Search over pressure for a target lattice parameter a in AlBiO3 (R3m)

The aim here is to find the pressure at which AlBiO3 (R3m) has a lattice parameter a of 5.2833 Å, within 0.0040 Å. The lattice parameter a was calculated with PET-MAD-S 1.6 in UPET 0.3.1. Only the settings 0, 2.5, 5 and 7.5 GPa are accessible in these calculations.

A first run at 0 GPa gives 5.3671 Å. At this point the value is too high. It is known that pressure usually shortens the lattice parameters. Following this, we chose 2.5 GPa, which gives 5.3372 Å.

The linear estimate based on the last two runs is about 7.0 GPa. At 7.5 GPa, the nearest setting available, the result is 5.2853 Å. This is within the tolerance of the target, and the search ends here.